The question here is at which thickness of a film with (0001) faces the mean nearest-neighbour distance of Li (R-3m) reaches 2.9363 Å, within 0.0040 Å. Calculations with PBEsol in VASP 6.6.1 answer it. Since the calculations can only be done at 5, 7.4, 14.9 and 22.3 Å, the question really comes down to which of these settings gets closest.

At 22.3 Å, the starting point, the result is 3.0094 Å. Starting at an extreme setting has a useful consequence here: the value was too high, so every remaining candidate lies on the same side. The next run used 14.9 Å and returned 3.0017 Å. The value moved toward the target, though not far enough. Going further, to 7.4 Å, gives 2.9733 Å. The direction was right and the step too small, so the next run goes further, to 5 Å, with the result 2.9387 Å. This is close enough to the target of 2.9363 Å, and the search ends after four runs.